Calculations with WC in SIESTA 5.4.2 are used to find which of 10 crystals that contain magnesium reaches a Young's modulus of 111.23 GPa, within 6.00 GPa. We go through the candidates one by one. The volume per atom of each candidate has been calculated before. These results are collected below.

```
candidate,structure,volume per atom (Å³)
MgHgS2,P-4m2,24.4
CaMg2Sb2,P-3m1,28.1
Mg3HgF8,C2/m,12.4
MgHgPb2As4,I-4,30.1
MgGeAs2,I-42d,25.3
MgGeN2,R3m,12.3
MgZn2Se3,I-4m2,24.2
Mg3SO2,P-3m1,12.1
MgZrN2,R-3m,11.5
Mg2ZnCdSe4,P-42m,26.3
```

Among crystals that contain magnesium, a larger volume per atom has mostly gone with a lower Young's modulus in earlier results. This helps us decide which candidate to try. Our first calculation is for MgHgS2. The Young's modulus is 41.90 GPa. The result falls short of the target. So we look for a smaller volume per atom and take MgZn2Se3, with 24.2 Å³. Its result is 52.29 GPa. That is too low, so next we pick a crystal with a smaller volume per atom: Mg3HgF8, at 12.4 Å³. It gives 85.56 GPa. Too low. To bring the value up, we move to a smaller volume per atom. The next candidate is MgZrN2 with 11.5 Å³, and it gives 321.50 GPa. The value is above the target. We therefore choose MgGeN2, which has a larger volume per atom of 12.3 Å³, and obtain 162.65 GPa. The search ends here without a match. Judging by the results so far and the rule that guided the search, the wanted crystal should have a volume per atom between 12.3 Å³ and 12.4 Å³. None of the untried candidates falls in that range. The closest result came from Mg3HgF8, at 85.56 GPa.